This search goes through 10 crystals that contain germanium for a volume per atom of 15.0 Å³, within 0.5 Å³. rev-vdW-DF2 calculations in Quantum ESPRESSO treat one candidate at a time.

For every candidate the mean atomic mass is known in advance:

| candidate | structure | mean atomic mass (u) |
|---|---|---|
| Ge2IN | Pmn2_1 | 71.54 |
| CdGe2SnO5 | P3m1 | 50.71 |
| Al2CuGeSe5 | P3m1 | 65.00 |
| Si3GeC4 | Pmm2 | 25.62 |
| GePbSeS | Pm | 97.72 |
| Ge3C2 | Imm2 | 48.38 |
| Si6GePb2C7 | P3m1 | 46.23 |
| Ge3PbTe3S | Pm | 104.99 |
| ZrCuGe2O5 | P3m1 | 42.22 |
| GeSn4C3 | Pmm2 | 72.94 |

For crystals that contain germanium, earlier results link a higher mean atomic mass to a larger volume per atom in most cases, which helps pick the next candidate.

For Al2CuGeSe5, the first candidate, the volume per atom comes out as 20.5 Å³.

That is too high, so the next candidate has a lower mean atomic mass: ZrCuGe2O5, at 42.22 u. It gives 14.9 Å³.

This crystal meets the target of 15.0 Å³, and the search ends after two runs.